This section locates, by PBE calculations in VASP 6.6.1, the biaxial strain in the (0001) plane for which the density of LaPt2B (P6_222) equals 12.36 g/cm³ within 0.02 g/cm³. Calculations are available only at 0, +1.5, +3 and +4.5 %.

We begin at +4.5 %, which gives 12.23 g/cm³. The value so far is too low. Since stretching a crystal usually lowers its density, the next run used +3 %, which gave 12.32 g/cm³. Since the last step approached the target without reaching it, we go further, to +1.5 %, and obtain 12.41 g/cm³. The search ends unsuccessfully: +1.5 % and +3 % are neighbours whose results enclose 12.36 g/cm³, yet both miss the tolerance. Interpolating linearly gives about +2.3 %. Of the two, +3 % is closer, at 12.32 g/cm³.